## A search among crystals of space group P4/mmm that contain sulfur for a given density of states near the Fermi level

The study searches 8 crystals of space group P4/mmm that contain sulfur for one with a density of states near the Fermi level of 0.32 states/eV per atom, within 0.02 states/eV per atom. We compute the density of states near the Fermi level for one candidate after another, using PBEsol in Quantum ESPRESSO.

Previous calculations supply the mean nearest-neighbour distance for each candidate, listed here.

| candidate | mean nearest-neighbour distance (Å) |
|---|---|
| CaYSbS | 2.9512 |
| Hg2SeS | 2.7846 |
| TaNbS2F4 | 2.0983 |
| YPbPS | 2.8677 |
| CaYPS | 2.8007 |
| CdHgS2 | 2.7167 |
| ScP2S4I | 2.4041 |
| CaYAsS | 2.8475 |

The search draws on earlier results for crystals of space group P4/mmm that contain sulfur, in which the density of states near the Fermi level is mostly lower where the mean nearest-neighbour distance is larger. We begin with CaYSbS, which gives 0.05 states/eV per atom. Too low. The next candidate, CdHgS2, has a smaller mean nearest-neighbour distance (2.7167 Å) and yields 0.27 states/eV per atom. The value falls short, so we move to ScP2S4I, with a smaller mean nearest-neighbour distance of 2.4041 Å. It returns 0.28 states/eV per atom. The result falls short of the target. We therefore pick TaNbS2F4, whose mean nearest-neighbour distance is smaller at 2.0983 Å, and obtain 0.44 states/eV per atom. After four runs, the search ends without a match. The results so far and the search rule place the mean nearest-neighbour distance of the wanted crystal between 2.0983 Å and 2.4041 Å, yet none of the untried candidates falls in that range. The closest result belongs to ScP2S4I, at 0.28 states/eV per atom.